Consider WMoSe2S2 (P-6m2). Calculations with LDA in GPAW are used to find the biaxial strain in the (0001) plane at which its mean nearest-neighbour distance equals 2.4269 Å, to within 0.0010 Å. The setting cannot be varied freely here, because results can be obtained at -4.5, -3, -1.5 and 0 % and at no other values.

At 0 %, the starting point, the result is 2.4426 Å. So far the value is too high. Since stretching a crystal usually moves its atoms apart, the next setting should lie on the side that corrects this, and we therefore try -3 %, which gives 2.4263 Å. The result is within the tolerance of the target, so we stop here, having made two runs. By interpolation between the runs, the exact target of 2.4269 Å corresponds to about -2.89 %.